Calculations with PBE+U in VASP are used to find which of 9 crystals that contain arsenic reaches a formation energy of -1.89 eV/atom, within 0.05 eV/atom. We go through the candidates one by one. The mean atomic mass is already known for every candidate. It is listed below.

| candidate | structure | mean atomic mass (u) |
|---|---|---|
| K3Gd3AlAs4 | P6_3mc | 83 |
| CaMn2As2O8 | R-3 | 33 |
| GdOs2As2 | P4/nmm | 138 |
| CaNi2As2O8 | R-3 | 33 |
| Gd5Ni9As4P3 | P-6 | 81 |
| LiMnAsO5 | P-1 | 27 |
| Gd2AuAsP2 | Pnma | 108 |
| GdFe8AsP4 | Pmmn | 57 |
| NiCu2As2O7 | C2/c | 37 |

A trend from earlier results guides the choice. Among crystals that contain arsenic, those whose mean atomic mass is higher mostly have a formation energy that is higher. We start the search with K3Gd3AlAs4 and obtain -0.67 eV/atom. The value is above the target. We therefore choose LiMnAsO5, which has a lower mean atomic mass of 27 u, and obtain -1.88 eV/atom. That value is near enough to the target, and we stop here with this crystal.